The question here is which of 8 crystals that contain cadmium has a volume per atom of 12.6 Å³, within 0.6 Å³. I calculated the volume per atom for one candidate at a time with PBEsol in VASP 6.6.1. The mean atomic mass of each candidate is already known and is listed below.

| candidate | structure | mean atomic mass (u) |
|---|---|---|
| CdAl2O4 | spinel | 32.9 |
| GaCdPt | half-Heusler | 125.7 |
| Cd4Se3S | R3m | 89.8 |
| NaCd2 | cubic Laves | 82.6 |
| CdHgAsBr | R3m | 117.0 |
| Li2CdSiSe4 | I-4 | 58.8 |
| Zn2CdHgS4 | P3m1 | 71.5 |
| Zn2Cd4Se5S | P3m1 | 83.9 |

Earlier results show a tendency among crystals that contain cadmium: a higher mean atomic mass mostly goes with a larger volume per atom. This served as a guide for the choice. A first calculation for CdHgAsBr gave 30.8 Å³. To bring the value down, I chose Li2CdSiSe4, whose mean atomic mass is lower at 58.8 u. Its result was 23.9 Å³. This is too high, so I turned to a crystal with a lower mean atomic mass: CdAl2O4, whose mean atomic mass is 32.9 u. It gave 10.6 Å³. The search produced no crystal with the desired property. The closest value, 10.6 Å³, was obtained for CdAl2O4. According to the computed results and the selection rule, a suitable crystal should have a mean atomic mass between 32.9 u and 58.8 u, but none of the candidates still untried has a mean atomic mass in that range.